# Searching films that contain arsenic for a target electron affinity

Among 12 films that contain arsenic, we search for one whose electron affinity is 3.63 eV within 0.05 eV. The candidates are calculated one by one with PBE, using GPAW. For each candidate, the band gap from earlier calculations is listed here.

```
candidate          crystal structure                   film  band gap (eV)
AlGa3Bi2As2(010)                  Cm                  4.3 Å           1.15
Ga2InAs3(11-20)                 P3m1                  6.3 Å           0.45
Ga5Sb2As3(010)                    Cm                  4.2 Å           1.24
GaAs(110)                zinc blende                  8.1 Å           1.10
Al6SbAs4P(010)                    Cm                 18.4 Å           0.84
GaInSbAs(100)                   Pmm2                 19.7 Å           0.18
K4BeAsP(11-20)                   R3m                  5.7 Å           0.52
BAs(110)                 zinc blende                 15.3 Å           0.31
Al5B5As8P2(11-20)                  –  9 Å, P at the surface           0.39
In3SbAsP(010)                     Cm                  4.4 Å           1.44
In3As2P(11-20)                  P3m1                  6.5 Å           0.59
AlGa2As2P(010)                  Imm2                  4.0 Å           1.87
```

In films that contain arsenic, as earlier results show, the electron affinity mostly decreases as the band gap becomes larger. This served as our guide in the search.

For BAs(110), the first candidate, the calculated electron affinity is 4.78 eV. To bring the value down, we take GaAs(110), which has a larger band gap (1.10 eV). This gives 3.88 eV. A straight-line estimate through the latest two results gives a band gap of about 1.32 eV. Of the candidates not yet calculated, Ga5Sb2As3(010) lies nearest, at 1.24 eV, and yields 3.81 eV. A linear estimate from the last two results gives a band gap of about 1.60 eV. The closest remaining candidate is In3SbAsP(010), at 1.44 eV. It gives 3.63 eV. This is within the tolerance of the target value, so this crystal is the one we wanted and no further candidates need to be checked.